I looked for a crystal among 12 crystals that contain chromium with a maximum zone-centre phonon frequency without LO shift of 391.2 cm⁻¹, within 20.0 cm⁻¹, calculating the maximum zone-centre phonon frequency without LO shift for one candidate at a time with PBE in VASP. For reference, the candidates and their volume per atom, known from earlier calculations, are:

```
candidate  structure  volume per atom (Å³)
Cr2AsP         P-6m2                 14.93
Na2CrInO4       C2/m                 11.75
CrFeO3           R-3                 10.02
Cr2Al         I4/mmm                 12.57
CrAgTe2          R3m                 26.47
TaCr            Cmmm                 15.08
MnCrB8          C2/m                  7.38
LuCrO3          R-3c                 10.75
VCrO4         I4_1md                  9.92
CrCo2Si      Heusler                 11.16
HfCrN2        P4/mmm                 10.62
KLaCr2O6      P4/mmm                 11.43
```

To choose among the candidates, I relied on earlier results for crystals that contain chromium: in these, the maximum zone-centre phonon frequency without LO shift is mostly lower where the volume per atom is larger.

1. The first candidate is MnCrB8, whose maximum zone-centre phonon frequency without LO shift comes out as 947.4 cm⁻¹.
2. Because this is too high, I picked TaCr next, with a larger volume per atom (15.08 Å³). The calculation yields 232.2 cm⁻¹.
3. Linearly, the last two results suggest a volume per atom of roughly 13.37 Å³. The nearest remaining candidate, Cr2Al (12.57 Å³), gives 381.9 cm⁻¹.

The search therefore ends here, with this crystal as the one sought.